Locating the biaxial strain in the (001) plane that yields a desired volume per atom for AlGa2N3 (Cmc2_1)

For AlGa2N3 (Cmc2_1), we vary the biaxial strain in the (001) plane until the volume per atom matches 10.925 Å³ to within 0.020 Å³, calculated with MACE-MPA-0 in MACE 0.3.16. No setting other than -2.4, -1.6, -0.8 and 0 % can be sampled.

We start at -0.8 % and obtain 11.211 Å³.

The value obtained so far is too high. It is known that stretching a crystal usually gives it more volume, so the search moves to -2.4 % and obtains 10.915 Å³.

This value falls inside the tolerance, which concludes the search.